### Screening crystals of space group R3m for a target density

Calculations with SIESTA at the PW91 level were carried out candidate by candidate to find which of 11 crystals of space group R3m has a density of 7.50 g/cm³ within 0.07 g/cm³.

The table below gives the known mean atomic mass for all candidates.

| candidate | mean atomic mass (u) |
|---|---|
| Cd7SeS6 | 75.6 |
| Mg2Zn2HgO5 | 46.0 |
| Cd4HgTe5 | 128.8 |
| Al2NiAg | 55.1 |
| Al7Sb4P3 | 54.9 |
| MgHg4SeS4 | 103.4 |
| GaInSbAs | 95.3 |
| Ga7Sb4P3 | 76.3 |
| Hg2AsI | 150.8 |
| CrAgS2 | 56.0 |
| B7Sb4P3 | 46.8 |

In earlier results for crystals of space group R3m, crystals with a higher mean atomic mass mostly had a higher density as well, which guides the selection here.

1. We began with Al2NiAg, whose density comes out as 6.09 g/cm³.
2. As the result is too low, MgHg4SeS4 was taken next because of its higher mean atomic mass, 103.4 u, and it gives 6.38 g/cm³.
3. With the result below the target, we turned to Hg2AsI, whose mean atomic mass of 150.8 u is higher, and found 7.48 g/cm³.

With this result, the search has found the crystal it was looking for, after three runs.